### Finding the strain along [1-100] under uniaxial stress that gives SnS2 (R-3m) a chosen band gap

I want to find the strain along [1-100] under uniaxial stress at which SnS2 (R-3m) has a band gap of 1.575 eV, within 0.020 eV. For this I use r2SCAN+rVV10 in VASP. The crystal structures had been relaxed beforehand with a different method, r2SCAN+D3(BJ). Keep in mind that the only settings I am able to compute are 0, +1.5, +3 and +4.5 %.

To start, I take +4.5 % and get 1.307 eV.

Since the first run sat at the edge of the range and fell short, I can only move in one direction. I take +3 % and obtain 1.433 eV.

From a straight line through the two latest points I estimate about +1.3 %. So I run at +1.5 %, the nearest setting available, and find 1.565 eV.

That meets the target 1.575 eV within the tolerance, and I stop.

The next table gathers the runs described so far, listed in the order I ran them.

| strain (%) | band gap (eV) |
|---|---|
| 4.5 | 1.307 |
| 3 | 1.433 |
| 1.5 | 1.565 |